# Tuning the band gap of Hg3Bi2S2Cl8 (C2/m) by biaxial strain in the (001) plane

Task: find the biaxial strain in the (001) plane at which the band gap of Hg3Bi2S2Cl8 (C2/m) reaches 3.491 eV, within 0.005 eV. Calculations with r2SCAN+D3(BJ) in VASP answer this. Calculations can be set up at -3, -2, -1 and 0 % and at no other settings.

The search begins at 0 %, with a result of 3.396 eV.

The opening run at the end of the available range fell short of the target. With one side excluded, -2 % is tried next. It gives 3.481 eV.

The trend is correct but the target is not reached. At -3 %: 3.507 eV.

Look at -3 % and -2 %. No other setting lies between them. The target of 3.491 eV falls between their results. But both results miss the tolerance. So the search ends with -2 % as the closest, at 3.481 eV. Drawing a straight line between the two results gives about -2.4 %.